The goal is a mean nearest-neighbour distance of 2.5975 Å for AlCu2Au (Heusler), give or take 0.0030 Å. The question is what pressure gets there. We use PET-OMat-S calculations in UPET 0.3.1 to find out. Runs were possible at a fixed set of settings only. These were 0, 2.5, 5 and 7.5 GPa.

A first calculation at 0 GPa gives 2.6346 Å.

The search tries 5 GPa next and gets 2.6044 Å. The reason for this choice is simple. The value was too high, and pressure usually brings the atoms closer together.

We keep going the same way, to 7.5 GPa. That gives 2.5910 Å.

The best the search can offer is 7.5 GPa, with 2.5910 Å. It is not within the tolerance. The target of 2.5975 Å lies between the results for the neighbouring settings 5 GPa and 7.5 GPa. On a straight line between those results, it would be reached at about 6.3 GPa.